## Locating a crystal with a set maximum zone-centre phonon frequency without LO shift among crystals that contain silver

Among 16 crystals that contain silver, a maximum zone-centre phonon frequency without LO shift of 469.95 cm⁻¹, within 20.00 cm⁻¹, is sought. Each candidate is calculated in turn with PBE in Quantum ESPRESSO. Earlier calculations give the volume per atom for each candidate, as follows.

```
candidate                  volume per atom (Å³)
AlAgTe2 (I-42d)                           31.54
LaAgSO (P3m1)                             22.46
MgInAg2 (Heusler)                         19.36
LiAgO (P4/mmm)                            12.36
AgHgO (P4/mmm)                            18.79
Na2InAgP2 (P-4m2)                         21.94
Ag2BrCl (R-3m)                            23.46
Sc2AgSn (F-43m)                           21.89
CoAgO2 (R-3m)                             10.97
LiAg2Sn (Heusler)                         18.47
Cs2AgSbCl6 (Fm-3m)                        31.90
AgMo3 (P4/mmm)                            16.34
AgSbTeSe (P3m1)                           26.93
AlAgRhRu (F-43m)                          14.80
NaAgO (half-Heusler)                      15.48
MgAgF3 (cubic perovskite)                 12.67
```

Earlier results for crystals that contain silver show that a larger volume per atom mostly goes with a lower maximum zone-centre phonon frequency without LO shift. This guides the choice of candidates.

The search starts with Na2InAgP2, which gives 269.48 cm⁻¹. The value falls short of the target, so the next candidate has a smaller volume per atom. LiAgO, at 12.36 Å³, gives 537.22 cm⁻¹. The last two results, joined by a straight line, suggest a volume per atom of about 14.77 Å³. The nearest candidate still available is AlAgRhRu at 14.80 Å³. It gives 255.81 cm⁻¹. Drawing a straight line through the two most recent results points to a volume per atom of roughly 12.94 Å³. Among the candidates left, MgAgF3 lies closest, at 12.67 Å³, and its calculation returned 486.23 cm⁻¹. That is close enough to the target, and this crystal is the one looked for.